# Sr2HfSnO6 (P4/m): locating the pressure that yields a chosen lattice parameter a

Using CHGNet 0.3.0+D3(BJ) in the chgnet package, runs on Sr2HfSnO6 (P4/m) are made at several values of pressure until the lattice parameter a comes to 5.662 Å, within 0.008 Å. The accessible settings are limited to 0, 4, 8 and 12 GPa, and the answer is therefore confined to these values.

The series began at 8 GPa, with a result of 5.613 Å. Since the value so far is too low and pressure usually shortens the lattice parameters, the search continued with 0 GPa. This run gave 5.723 Å. According to a linear estimate based on the last two runs, the target lies at about 4.4 GPa. The nearest possible setting is 4 GPa, and it gave 5.665 Å. The result agrees with the target of 5.662 Å within the tolerance, so no further runs are needed. The search took three runs.